The task was to find, by calculation with PBEsol in VASP, the share of Ge replaced by Sn at which Mg2Ge (antifluorite) has an entropy at 298 K of 29.57 J/(K·mol of atoms) within 0.30 J/(K·mol of atoms). Keep in mind that we can run it at 0, 25, 50, 75 and 100 %, and at no other setting.

Starting at 100 %, the result was 34.64 J/(K·mol of atoms). Next comes 50 %, with a result of 32.30 J/(K·mol of atoms). The reason for this choice is that the first run, at an end of the available settings, gave a value that was too high, which leaves only one side open. The direction was right, but the step was too small. The next run, at 25 %, gave 30.96 J/(K·mol of atoms). That step went the right way but not far enough, so the next run was at 0 %, further on. It gave 29.61 J/(K·mol of atoms). That meets the target within the tolerance, so there was no need to go further. In all, the search used four runs.